A target effective electron mass among crystals of three elements

Using r2SCAN+D3(BJ) in GPAW, we go through 12 crystals of three elements one at a time, looking for an effective electron mass of 0.45 mₑ within 0.01 mₑ. The crystal structures had been relaxed beforehand, using PBE.

The table lists the band gap of each candidate, as known from earlier calculations.

| candidate | structure | band gap (eV) |
|---|---|---|
| K2CuAs | Cmcm | 1.390 |
| ZnSiCl6 | R-3 | 2.680 |
| BaMgS2 | R-3m | 2.337 |
| Al2AsP | P3m1 | 1.963 |
| BaLiBi | P-62m | 0.913 |
| GaBP2 | R3m | 0.715 |
| K2SiF6 | Fm-3m | 8.153 |
| Cs3RbF4 | Cmmm | 5.883 |
| Al2CS | R3m | 1.264 |
| Cu3AgCl4 | P-43m | 0.720 |
| Na3SbS4 | P-42_1c | 2.299 |
| GaAlP2 | P3m1 | 1.907 |

Earlier results give a guide for crystals of three elements: when the band gap is larger, the effective electron mass is mostly larger as well.

We begin with K2SiF6, which gives 0.58 mₑ.

Too high, so we move to a smaller band gap and try Cs3RbF4 (5.883 eV), which gives 0.44 mₑ.

This crystal meets the target, and we stop after two runs.